## Matching a desired minimum direct gap within films that contain oxygen

Which of 8 films that contain oxygen has a minimum direct gap of 2.39 eV, within 0.10 eV? To answer this, the minimum direct gap is calculated candidate by candidate at the HSE06 level using the unnamed plane-wave code. The candidates are listed below together with their mean nearest-neighbour distance, as obtained in earlier calculations.

```
candidate       crystal structure    film  mean nearest-neighbour distance (Å)
SrTa2O6(11-20)              P-31m  10.6 Å                                1.971
CdSnO3(11-20)                 R3c   5.5 Å                                2.044
CuScO2(11-20)                R-3m   8.0 Å                                1.882
TaGaO4(001)                  P2/c   5.0 Å                                1.853
LaBiTeO2(100)                I4mm   4.0 Å                                2.335
CaWO4(101)                 I4_1/a   4.7 Å                                1.848
NbGaO4(001)                  P2/c   7.4 Å                                1.879
Ag2SO3(001)                P2_1/c   4.7 Å                                1.735
```

Among films that contain oxygen, previous calculations show that a larger mean nearest-neighbour distance generally accompanies a smaller minimum direct gap. The selection is informed by this correlation. We begin with NbGaO4(001), for which the minimum direct gap is 4.27 eV. As this exceeds the target, a crystal with a larger mean nearest-neighbour distance is chosen next: CdSnO3(11-20), with 2.044 Å, which gives 2.38 eV. This crystal therefore meets the criterion of 2.39 eV, and the search concludes after two runs.